Target: a formation energy of 0.4297 eV/atom, within 0.1000 eV/atom, among 11 crystals of space group Pmm2 that contain tin. Candidates were calculated one by one with MACE-MPA-0 in MACE.

For each candidate, the volume per atom from earlier calculations is as follows:

```
candidate       volume per atom (Å³)
Ba2TiSnO6                       14.0
NaLaSn2O6                       13.6
Ba3Sn4PbO12                     14.5
VGe2Sn                          23.3
Cu3Pd3Sn2                       15.6
AlCuSn2O6                       12.0
ZrAg5Sn2                        19.8
BaSrZrSnO6                      14.7
HfSi2Ge2Sn3O16                  10.7
Co3Ag3Sn2                       16.2
AuSn2BiO6                       14.6
```

The choice is guided by earlier results for crystals of space group Pmm2 that contain tin: in these, a larger volume per atom usually comes with a higher formation energy.

First up is AlCuSn2O6: its formation energy comes out at -1.5490 eV/atom. Since the value falls short, we chose Co3Ag3Sn2, with a larger volume per atom of 16.2 Å³, and obtained 0.2204 eV/atom. The value is too low, so the next candidate, ZrAg5Sn2, has a larger volume per atom (19.8 Å³). It yields -0.0621 eV/atom. The rule of thumb fails for ZrAg5Sn2, whose result moved away from the target. Clearly the volume per atom is not the whole story, and the search continues. Since the value falls short, we chose VGe2Sn, with a larger volume per atom of 23.3 Å³, and obtained 0.4174 eV/atom. So this is the one, and the search is complete after four runs.